To see where the mean nearest-neighbour distance of Ge3SnSe2S2 (Imm2) comes to 2.582 Å within 0.003 Å, I varied the pressure and calculated each case with PBE in VASP. Any run I do has to be at one of 0, 0.5, 1 and 2 GPa, as no other settings are possible.

I began with 0 GPa, which gave 2.564 Å. The value from my first run was too low, and that run had used the last setting available in that direction. That left one side only, so I tried 1 GPa and got 2.613 Å. The last two runs, joined by a straight line, point to about 0.37 GPa. I went with 0.5 GPa, the closest I could do, which gave 2.582 Å. Close enough to the target, so I stopped here.